To find out at which shear strain between [001] and [100] the effective hole mass of ScNbO4 (Cmmm) equals 2.24 mₑ within 0.01 mₑ, a series of PBEsol runs was made in VASP 6.6.1. Runs exist for 0, +2.25, +4.5 and +6.75 % and for no other settings.

The search begins at 0 %, with a result of 2.12 mₑ. At the end of the range, the first run gave a value that is too low. That leaves settings on one side only. Next is +4.5 %, which gives 2.17 mₑ. The direction was right, the distance not yet. The next run, at +6.75 %, gives 2.24 mₑ. This is close enough to the target of 2.24 mₑ, and the search ends after three runs.